For In3P2N (Pm), the biaxial strain in the (001) plane is varied until the mean nearest-neighbour distance reaches 2.315 Å within 0.001 Å. Each run is an r2SCAN calculation in VASP. No values are stored for settings other than -2.4, -1.6, -0.8 and 0 %.

The first run, at 0 %, gives 2.328 Å. The value so far is too high. Since stretching a crystal usually moves its atoms apart, the next run uses -1.6 %, which gives 2.315 Å. Since this lies within the tolerance of the target, no further runs are needed.